I had 9 crystals of space group Pmn2_1 and wanted one with a phonon-limited resistivity at 300 K of 17.9 μΩ cm, give or take 0.4 μΩ cm. Using PBEsol in the unnamed plane-wave code, I calculated the phonon-limited resistivity at 300 K for one candidate after another.

I started from earlier calculations, which provide the Drude plasma energy of every candidate, as listed below.

| candidate | Drude plasma energy (eV) |
|---|---|
| PtSnSb | 4.773 |
| ZrTiN | 3.700 |
| VWC | 4.832 |
| TiWN | 4.664 |
| NbWC | 5.184 |
| AuSnSb | 4.833 |
| CuSnSb | 6.039 |
| WMoC | 5.986 |
| HfTiN | 3.691 |

Among crystals of space group Pmn2_1, earlier results suggest that a higher Drude plasma energy mostly goes with a lower phonon-limited resistivity at 300 K. That gave me a way to choose.

First up is ZrTiN, with a phonon-limited resistivity at 300 K of 27.9 μΩ cm. The value is too high, so the next candidate has a higher Drude plasma energy: NbWC, at 5.184 eV, giving 17.9 μΩ cm. That meets the target of 17.9 μΩ cm, so this crystal is the one.